# Screening crystals of space group P-4m2 for a given mean nearest-neighbour distance

The aim is to find, among 10 crystals of space group P-4m2, one whose mean nearest-neighbour distance equals 1.67 Å within 0.03 Å. Candidates are calculated one at a time with GFN1-xTB, using tblite.

The table below gives the known mean atomic mass for every candidate.

| candidate | mean atomic mass (u) |
|---|---|
| GeSnC14 | 22.5 |
| Ti8N5 | 34.8 |
| Ga3AlAs4 | 67.0 |
| In4As3P | 89.4 |
| Ge3C | 57.5 |
| Al2GaInP4 | 45.3 |
| In6AsP5 | 76.6 |
| Ge3Sn | 84.1 |
| AlIn5P6 | 65.6 |
| GeSiC2 | 31.2 |

Earlier results for crystals of space group P-4m2 show that those with a higher mean atomic mass mostly have a larger mean nearest-neighbour distance. This guides the choice of candidates.

For GeSiC2, the first candidate, the mean nearest-neighbour distance comes out as 1.95 Å.

This is above the target, so a crystal with a lower mean atomic mass is next: GeSnC14, with 22.5 u. It gives 1.65 Å.

With a result matching 1.67 Å, this crystal is the one sought, identified after two runs.